**Selecting among crystals that contain tin a crystal with a prescribed volume per atom**

Among 9 crystals that contain tin, one is sought whose volume per atom equals 25.24 Å³ within 0.50 Å³. The candidates are calculated one after the other with PBEsol+D4 in GPAW 26.7.0.

The candidates are listed below together with their known mean atomic mass.

<table>
<tr><th>candidate</th><th>structure</th><th>mean atomic mass (u)</th></tr>
<tr><td>IrSn2</td><td>fluorite</td><td>143</td></tr>
<tr><td>Ti3Sn</td><td>Fm-3m</td><td>66</td></tr>
<tr><td>SnSe2</td><td>CdI2 type</td><td>92</td></tr>
<tr><td>SnSe</td><td>rock salt</td><td>99</td></tr>
<tr><td>CsSnI3</td><td>cubic perovskite</td><td>126</td></tr>
<tr><td>Nb3Sn</td><td>Pm-3n</td><td>99</td></tr>
<tr><td>SnTe</td><td>rock salt</td><td>123</td></tr>
<tr><td>SnSeS</td><td>P3m1</td><td>77</td></tr>
<tr><td>Ti3Sn</td><td>Cu3Au type</td><td>66</td></tr>
</table>

Earlier results for crystals that contain tin show that those with a higher mean atomic mass mostly have a larger volume per atom. This guides the choice of candidates.

The first crystal calculated is Ti3Sn (Fm-3m), with a result of 16.98 Å³. To raise the result, the search moves to a higher mean atomic mass: SnSe2, with 92 u, gives 24.73 Å³. As the value falls short of the target, the next candidate should have a higher mean atomic mass. This is SnSe, at 99 u, which gives 25.52 Å³. As this agrees with the target value of 25.24 Å³ within the tolerance, this crystal is the one sought.